The task is to determine the pressure that brings the lattice parameter a of W2Mo5 (C2/m) to 9.50 Å ± 0.01 Å, by calculations with r2SCAN in VASP. Only the settings 0, 2.5, 5 and 7.5 GPa can be computed.

The search begins at 7.5 GPa, which gives 9.42 Å. The value so far is too low. Since pressure usually shortens the lattice parameters, the next setting is 2.5 GPa. It gives 9.47 Å. A straight line through the last two runs reaches the target at about −0.5 GPa. The nearest available setting is 0 GPa, which gives 9.50 Å. The search ends here, after three runs. The result is within the tolerance.